**Tuning the Fermi velocity of ZrTaC2 (Pmm2) by biaxial strain in the (010) plane**

Question: at which biaxial strain in the (010) plane does the Fermi velocity of ZrTaC2 (Pmm2) reach 3.13 ×10⁵ m/s, within 0.01 ×10⁵ m/s? Calculations with PBE in VASP answer it. The set of possible settings is fixed. It consists of -1, -0.5, 0, +0.5 and +1 %.

Start at -0.5 %. Result: 3.20 ×10⁵ m/s. The result exceeds the target. To find the direction, a second run is made at 0 %. Result: 3.16 ×10⁵ m/s. From the last two runs, a straight line puts the target at about +0.38 %. At +0.5 % the value is 3.13 ×10⁵ m/s. The result is close enough to the target 3.13 ×10⁵ m/s. No further run is needed.

The table lists all runs described above, in the order they were made.

```
strain (%)  mean Fermi velocity (×10⁵ m/s)
-0.5                                  3.20
0                                     3.16
0.5                                   3.13
```